Worked exercise: using PBEsol in VASP, determine the share of Al replaced by Ga for which the density of Al4SbAs3 (Pmm2) equals 4.293 g/cm³ to within 0.080 g/cm³. The calculations can be carried out only at the following settings: 0, 25, 50, 75 and 100 %.

The first run, at 100 %, gives 5.390 g/cm³. The opening run, at an extreme setting, gave too high a value. That leaves settings on a single side. Next is 50 %, with a result of 4.620 g/cm³.

Drawing a straight line through the two most recent results, we expect the target near 29 %. We therefore run at 25 %, the closest setting to hand, and obtain 4.242 g/cm³. We are within the tolerance, so the search is complete.